Biaxial strain in the (0001) plane needed for a chosen in-plane stress in Ga2O3 (R-3c)

For Ga2O3 (R-3c), I need the biaxial strain in the (0001) plane that brings the in-plane stress to -7.74 GPa, within 1.00 GPa. The runs use PBEsol in VASP. Runs are possible at -2, -1, +1 and +2 % only.

First run, at -1 %: -4.72 GPa. The value so far is too high. Since more stretching needs more tensile stress, I moved to -2 %, which gave -9.71 GPa. There is no setting to report. The target sits between the results for the adjacent settings -2 % and -1 %, and neither is close enough. Of the two, -2 % is closer (-9.71 GPa). On a straight line between them, -7.74 GPa corresponds to about -1.6 %.